Finding the biaxial strain in the (0001) plane at which CaLiAlF6 (P-31c) reaches a target band gap

At which biaxial strain in the (0001) plane the band gap of CaLiAlF6 (P-31c) comes to 7.646 eV, within 0.010 eV, is settled here by calculations with PBEsol in Quantum ESPRESSO. Within this work, runs are possible at -1.5, -0.75, 0, +0.75 and +1.5 % and at no other settings.

Starting at 0 %, the calculation gives 7.762 eV. This is too high, and a single run does not show which way to go, so a second run is made at -1.5 %. It gives 7.853 eV.

From a straight line through the last two points, about +1.91 % should reach the target. Running at the nearest setting, +1.5 %, gives 7.652 eV. With this value inside the tolerance, the search is complete after three runs.